The question is which strain along [001] under uniaxial stress brings the volume per atom of SiC (zinc blende) to 10.354 Å³, within 0.007 Å³. Each run uses PBEsol in VASP. Runs can be made at -3, -2, -1 and 0 % and at no other settings.

The first run, at -1 %, gives 10.305 Å³. So far the result is too low, and stretching a crystal usually gives it more volume. The search therefore moves to 0 %: 10.354 Å³. That is close enough to 10.354 Å³, within tolerance, so no further run is made.